Calculations with PET-OMat-S+D3(BJ) in UPET 0.3.1 were performed for one candidate at a time, to identify which of 9 crystals that contain zinc has a longitudinal speed of sound of 5.369 km/s within 0.050 km/s.

Earlier calculations give the following values of the volume per atom for the candidates.

```
candidate	volume per atom (Å³)
Zn5Te3Se2 (I-4m2)	25.932
MgZnCd2Te4 (P3m1)	32.603
ZnBe3Te2S2 (R3m)	19.151
ZnCd4HgSe5S (P1)	27.151
Zn2TeS (P3m1)	23.735
Zn2Hg3Te4Se (Cm)	30.977
Zn3TeS2 (P3m1)	22.220
ZnCd2Te2Se (P3m1)	30.416
Zn3Cd3Te4S2 (Pm)	28.076
```

Within crystals that contain zinc, earlier results link a larger volume per atom to a lower longitudinal speed of sound in most cases. The candidates were chosen on this basis.

First, Zn3TeS2 was calculated. The result is 4.516 km/s.

The value lies below the target. ZnBe3Te2S2, whose volume per atom is smaller at 19.151 Å³, was calculated next and gives 5.361 km/s.

The result matches the target of 5.369 km/s within the tolerance, so this is the crystal sought.